Among 10 crystals of space group Pm-3m, a crystal is sought whose elastic constant C12 is 77.2 GPa, within 3.0 GPa. Each candidate is calculated in turn with PET-OMat-S, using UPET 0.3.1. For each candidate, previous calculations provide the mean nearest-neighbour distance, as shown below.

| candidate | mean nearest-neighbour distance (Å) |
|---|---|
| ZnFe3C | 2.036 |
| Sc3MoN | 2.381 |
| Na8SeS3 | 2.866 |
| Li3VTe4 | 2.987 |
| La3AlGe | 3.100 |
| K3TeF | 2.886 |
| Sc3InC | 2.467 |
| K3SeF | 2.802 |
| K3SF | 2.759 |
| SrCd3Se4 | 2.958 |

Within crystals of space group Pm-3m, earlier data show that crystals with a larger mean nearest-neighbour distance mostly have a lower elastic constant C12. This is used to direct the search.

For the first candidate, La3AlGe, the elastic constant C12 is found to be 1.3 GPa. The result falls short of the target, so the search turns to a smaller mean nearest-neighbour distance. With Sc3InC, whose mean nearest-neighbour distance is 2.467 Å, the value is 42.1 GPa. Since the result is too low, ZnFe3C is chosen next for its smaller mean nearest-neighbour distance of 2.036 Å. The result is 76.7 GPa. This crystal is the one sought, and the search ends here.